Calculations with PET-OMAD-S in UPET were used to determine at which biaxial strain in the (001) plane the mean nearest-neighbour distance of MgZn2 (cubic Laves) comes to 2.670 Å, within 0.005 Å. Runs are available at -3, -2, -1 and 0 % and at no other settings, which means the setting in question can only be one of these.

At 0 %, the first value obtained is 2.711 Å. It is known that stretching a crystal usually moves its atoms apart. With the current value too high, this pointed the search toward -2 %, and the run there gave 2.661 Å. Since the results at -2 % and 0 % bracket the target, -1 %, which lies between them, is tried next. It gives 2.686 Å. The search ended without a setting inside the tolerance. Between the neighbouring settings -2 % and -1 %, the results bracket 2.670 Å, yet both miss it by too much. The closest is -2 % with 2.661 Å, while linear interpolation places the target near -1.6 %.